Question: which biaxial strain in the (001) plane gives PtSnS4 (P2/m) a minimum direct gap of 1.20 eV, to within 0.01 eV? Runs with VASP at the r2SCAN level settle it. These calculations use structures relaxed with PBE+D3(BJ). The calculations are limited to -2.25, -1.5, -0.75 and 0 %.

The run at 0 % comes first and gives 1.31 eV. Since the first run was already at an end of the range and came out too high, all remaining settings lie on one side. -1.5 % is next and gives 1.20 eV. This lies close enough to the target of 1.20 eV, and the search is complete after two runs.